**Matching a desired density within a set of crystals that contain copper**

We want to find, among 10 crystals that contain copper, one whose density is 7.884 g/cm³ to within 0.300 g/cm³. Each candidate is calculated in turn with r2SCAN in VASP. The candidates and their known mean atomic mass are these:

<table>
<tr><th>candidate</th><th>structure</th><th>mean atomic mass (u)</th></tr>
<tr><td>CuPd2Sn</td><td>Heusler</td><td>98.8</td></tr>
<tr><td>Ni2CuAg</td><td>F-43m</td><td>72.2</td></tr>
<tr><td>GaInCuAgSe4</td><td>I-4</td><td>84.0</td></tr>
<tr><td>Cs2K3CuTeO2</td><td>P-4m2</td><td>67.4</td></tr>
<tr><td>Zn2CuGeO4</td><td>R3m</td><td>41.4</td></tr>
<tr><td>Cu2AgAuSn2</td><td>I4mm</td><td>111.6</td></tr>
<tr><td>CsNa2CuSe2</td><td>P4mm</td><td>66.7</td></tr>
<tr><td>MgCuAgSiSe4</td><td>I-4</td><td>67.5</td></tr>
<tr><td>Co3CuPd4O8</td><td>R-3m</td><td>49.6</td></tr>
<tr><td>CuSbTe2</td><td>R-3m</td><td>110.1</td></tr>
</table>

Earlier results help here. Among crystals that contain copper, those whose mean atomic mass is higher mostly have a density that is higher, and this guides the choice.

The first candidate is Ni2CuAg, and its density comes out as 9.622 g/cm³. Since the result is too high, we move to Co3CuPd4O8, whose mean atomic mass of 49.6 u is lower. Its result is 7.881 g/cm³. This crystal is the one we were looking for, found after two runs.